# Films that contain magnesium screened by ionisation energy

Which of 8 films that contain magnesium has an ionisation energy of 5.59 eV, within 0.08 eV? We calculate the ionisation energy with vdW-DF-cx in SIESTA, one candidate at a time. Before these calculations, the structures had been relaxed with PBEsol.

Here is the band gap of each candidate, as found in earlier calculations.

\begin{tabular}{lrrr}
\hline
candidate & crystal structure & film & band gap (eV) \\
\hline
MgZn2CdS4(11-20) & R3m & 9.8 Å & 2.5 \\
MgZnO2(010) & C2/m & 4.5 Å & 0.2 \\
Mg2Be4P3N(010) & Cm & 3.5 Å & 2.5 \\
MgZnSe2(10-10) & P6\_3mc & 10.6 Å & 1.6 \\
MgTaNbO6(100) & P-42\_1m & 7.1 Å & 2.7 \\
Mg3P2(11-20) & P-3m1 & 8.3 Å & 1.0 \\
MgS2(11-20) & R-3m & 3.9 Å & 1.8 \\
MgZn3O4(010) & Cm & 4.9 Å & 2.1 \\
\hline
\end{tabular}

Earlier results for films that contain magnesium link the two properties: a larger band gap mostly comes with a higher ionisation energy. This holds for films that contain magnesium, and we use it to guide the choice.

The first candidate is Mg3P2(11-20). Its ionisation energy comes out as 4.22 eV. The result is too low. We move to a larger band gap and take MgZn3O4(010) (2.1 eV). It gives 5.80 eV. A linear estimate through the last two points gives a band gap of about 2.0 eV. Among the remaining crystals, MgS2(11-20) is nearest (1.8 eV). We get 5.57 eV. That is close enough to 5.59 eV. This crystal is the one we wanted.